Finding the biaxial strain in the (001) plane at which LuNbSi2O8 (I-4m2) reaches the wanted density

We look for the biaxial strain in the (001) plane at which LuNbSi2O8 (I-4m2) has a density of 6.02 g/cm³, within 0.02 g/cm³. All runs use LDA in GPAW. Only the settings -3, -1.5, 0, +1.5 and +3 % are available for runs.

We start at 0 % and obtain 5.91 g/cm³. The value so far is too low. Since stretching a crystal usually lowers its density, the next run used -3 %, which gave 6.15 g/cm³. A straight line through the last two runs reaches the target at about -1.4 %. The nearest available setting, -1.5 %, gives 6.03 g/cm³. This is close enough to the target, and the search ends after three runs.